Here we're looking for the pressure that gives Sr2CrN3 (P-1) a minimum direct gap of 0.677 eV, within 0.006 eV. The calculations are done with PBEsol in VASP. Keep in mind that the choices are 0, 3, 6 and 12 GPa. We can't do a run at any other setting.

Our first run is at 0 GPa, and it comes out at 0.712 eV. Here the first run already used the outermost setting and landed too high. With only one side left to try, we take 6 GPa, and the result is 0.644 eV. The linear estimate from the last two runs puts the target at about 3.1 GPa. At 3 GPa, the nearest option, we get 0.676 eV. That lands inside the tolerance around the target of 0.677 eV, so we stop.